# Adjustment of the minimum direct gap of GeBi2Te4 (R-3m) by strain along [0001] under uniaxial stress

The aim is to determine the strain along [0001] under uniaxial stress for which GeBi2Te4 (R-3m) attains a minimum direct gap of 1.05 eV, within a tolerance of 0.01 eV. The calculations are carried out in the unnamed code with HSE06. The crystal structures had been relaxed with r2SCAN+rVV10 before these calculations were performed. Calculations are available only at the following settings: -1.5, -1, -0.5 and 0 %.

The search begins at −0.5 %, where the result is 1.02 eV. The value is too low, and one run alone does not indicate how the setting should change. A second calculation at −1 % yields 0.98 eV.

Linear estimation from the two latest results suggests a setting of about −0.12 %. The nearest one available, 0 %, returns 1.05 eV. With this result inside the tolerance, the search is complete after three runs.